The task in this exercise is to find the share of Ti replaced by Hf that brings the shear modulus of TiN (rock salt) to 180.5 GPa, to within 2.0 GPa, using LDA as implemented in VASP 6.6.1. Calculations are available only at the following settings: 0, 25, 50, 75 and 100 %.

At 0 %, the first result is 218.1 GPa. Our first choice was an extreme setting, and it produced a value that is too high. Only one side of the range is left to search. Running 25 % gives 201.9 GPa. The linear estimate from the last two runs is about 58 %. Taking the nearest setting, 50 %, we find 191.7 GPa. From a linear estimate based on the last two results, the target lies near 77 %. At 75 %, the closest setting, the result is 187.1 GPa. Continuing in the same direction to 100 % gives 180.6 GPa. We have reached the target of 180.5 GPa within the tolerance, so we stop.